At which biaxial strain in the (001) plane does the mean nearest-neighbour distance of SrTi2PbO6 (P4/mmm) reach 2.115 Å, within 0.001 Å? Calculations with r2SCAN in VASP 6.6.1 answer this question. Only the following settings are available for the runs: -1, -0.5, 0, +0.5 and +1 %.

The search begins at -0.5 %, which gives 2.117 Å. Because stretching a crystal usually moves its atoms apart, a value that is too high calls for a move toward -1 %. The run there gives 2.111 Å. No setting reaches the target. The results for the neighbouring settings -1 % and -0.5 % lie on either side of 2.115 Å, but neither is within the tolerance. Closest is -0.5 %, at 2.117 Å. A straight line between the two results crosses 2.115 Å at about -0.67 %.